Setting the mean nearest-neighbour distance of GaTlTe2 (I4/mcm) by varying the share of Te replaced by Se

At which share of Te replaced by Se does the mean nearest-neighbour distance of GaTlTe2 (I4/mcm) reach 2.664 Å, within 0.010 Å? Calculations with PBEsol in the unnamed plane-wave code answer this. Runs can only be done at 0, 25, 50, 75 and 100 %. Nothing in between is available.

The search begins at 25 %, with a result of 2.744 Å. This is too high, and a single run does not show which way to go. A second run at 50 % gives 2.704 Å. Joining the last two results by a straight line gives about 75 % for the target. At 75 %, the nearest setting, the result is 2.667 Å. This meets the tolerance, which ends the search after three runs.